### Target volume per atom for ScInCdO4 (R3m): a search over strain along [0001] under uniaxial stress

I search for the strain along [0001] under uniaxial stress that brings the volume per atom of ScInCdO4 (R3m) to 14.306 Å³ ± 0.010 Å³, calculating with SevenNet-0 in SevenNet 0.13.0. Runs are available at -1.5, 0, +1.5 and +3 % and at no other settings.

Run one, at 0 %: 14.210 Å³. Result so far: too low. It is known that stretching a crystal usually gives it more volume, which points to +3 %. That run gives 14.414 Å³.

The linear estimate from the last two runs is about +1.4 %. I run the closest setting, +1.5 %, and get 14.309 Å³. It matches the target of 14.306 Å³ within the tolerance. Search complete.

All runs from this brief appear below in the order in which they were made.

| strain (%) | volume per atom (Å³) |
|---|---|
| 0 | 14.210 |
| 3 | 14.414 |
| 1.5 | 14.309 |